## A target mean nearest-neighbour distance among crystals that contain oxygen

Target: a mean nearest-neighbour distance of 1.64 Å, with a tolerance of 0.02 Å, from a pool of 12 crystals that contain oxygen. We calculate candidates one by one with vdW-DF-cx in SIESTA 5.4.2. Here is the mean atomic mass of every candidate, which we know beforehand.

```
candidate,mean atomic mass (u)
Mg2Zn3O5 (I-4m2),32.47
Mg2Zn2SiSnO8 (Imm2),32.44
Pb4Bi2O (I4/mmm),180.39
GaCuO2 (R-3m),41.32
SiO2 (P6_222),20.03
Ca2PdO3 (Immm),39.10
ZrTiSi2O8 (Pmm2),26.94
GaAgO2 (Cmmm),52.40
LaAlO3 (R-3c),42.78
Li2ZnO2 (P2_1/c),22.25
SnO2 (I4_1/amd),50.24
SrCaHf2O6 (P4/mmm),58.07
```

The choice follows a trend seen for crystals that contain oxygen. Earlier results show that a higher mean atomic mass mostly comes with a larger mean nearest-neighbour distance. First up is GaAgO2, which gives 1.99 Å. Too high. We move to a lower mean atomic mass and take Li2ZnO2, with 22.25 u, which gives 1.93 Å. Since that is too high, we choose SiO2, with a lower mean atomic mass of 20.03 u, and obtain 1.63 Å. That is close enough to 1.64 Å. This crystal is the answer, and the search took three runs.